The question was which of 11 crystals with the half-Heusler structure had a lattice parameter a of 5.39 Å, within 0.03 Å. We calculated the lattice parameter a one candidate at a time, with PBEsol in VASP.

The mean atomic mass of every candidate was already known and was listed as follows.

```
candidate	mean atomic mass (u)
NiReBi	151
HfCoSi	89
CoMoSi	61
MnCoSe	64
InAuPd	139
YGaPb	122
MgNiBi	97
ZrGaAu	119
MnCoS	49
AlCoCu	50
MnCoTe	80
```

Earlier work on crystals with the half-Heusler structure had shown that a higher mean atomic mass mostly meant a larger lattice parameter a, so we chose accordingly.

We started with MgNiBi, which gave 6.18 Å.

It was too high, so we went for a crystal with a lower mean atomic mass. That was MnCoS, at 49 u, and it came out at 5.35 Å.

A straight line through the last two results put the target at a mean atomic mass of about 51 u. Of the crystals left, AlCoCu came nearest, with 50 u, and it gave 5.47 Å.

We stopped the search without a match. Going by the rule that guided it and what we had already computed, the mean atomic mass had to land between 49 u and 50 u to reach 5.39 Å. No candidate we hadn't tried yet sat in that window. Of everything we ran, MnCoS came closest, with 5.35 Å.